**Selection by minimum direct gap within a set of crystals that contain germanium**

The aim was to find, among 13 crystals that contain germanium, a crystal whose minimum direct gap equals 0.7 eV to within 0.1 eV. Each candidate was calculated in turn using GFN1-xTB in tblite.

The table below gives the volume per atom of every candidate as known from previous calculations.

```
candidate         volume per atom (Å³)
Si3Ge (C2/m)                     22.50
Si3Ge4Sn (P-4m2)                 24.18
SiGe (Pmc2_1)                    23.10
Si4GeC5 (Imm2)                   11.46
GeC3 (P-4m2)                      8.62
Si3Ge13 (Cm)                     23.89
SiGeC14 (Imm2)                    7.09
ZrSi4GeN8 (Pm)                   11.97
Si2Ge (C2/c)                     22.77
Si3Ge2 (C2/m)                    22.89
Si4Ge5Sn (I-4)                   23.85
Si5Ge6Sn (Pmm2)                  23.79
Si3Ge2 (Cm)                      22.89
```

In previous work on crystals that contain germanium, crystals with a larger volume per atom were found for the most part to have a smaller minimum direct gap. This observation informed the order in which candidates were examined.

The search started with SiGe, yielding 0.4 eV. Since the value was too low, Si3Ge was calculated next, its volume per atom of 22.50 Å³ being smaller. The result was 0.7 eV. This crystal thus satisfies the target of 0.7 eV and concludes the search.